Looking among 11 crystals of two elements for a mean nearest-neighbour distance of 3.188 Å within 0.040 Å. Mean nearest-neighbour distance is calculated for one candidate at a time, with PET-OMAD-S in UPET. Known mean atomic mass of the candidates:

```
candidate  structure  mean atomic mass (u)
TiAl2       I4_1/amd                  33.9
SiSb2           Pa-3                  90.5
YCd        CsCl type                 100.7
PbI2          rutile                 153.7
Li2Zn            R3m                  26.4
Cr3Ge          Pm-3n                  57.2
BiAs             R3m                 142.0
AgMo            Pmma                 101.9
GaP             R-3m                  50.3
SiC2            Imm2                  17.4
CsI3            Pnma                 128.4
```

In earlier results for crystals of two elements, the mean nearest-neighbour distance is mostly larger when the mean atomic mass is higher. This is used to pick candidates. Start with Cr3Ge. Its mean nearest-neighbour distance is 2.330 Å. The result is too low, so PbI2 follows, its mean atomic mass higher at 153.7 u. Result 3.188 Å. This is the crystal sought, found after two runs.